The volume per atom of TiNbN2 (P4/mmm) should come to 10.22 Å³, within 0.03 Å³. The question is which biaxial strain in the (100) plane achieves this. Runs with rev-vdW-DF2 in CP2K are used to find out. The search is limited to -2, -1, 0, +1 and +2 %. Runs cannot be made at any other setting.

A first calculation at −1 % gives 10.10 Å³.

The value so far is too low. It is known that stretching a crystal usually gives it more volume. The next setting is therefore 0 %. It gives 10.23 Å³.

The result meets the target of 10.22 Å³ within the tolerance. The search stops after two runs.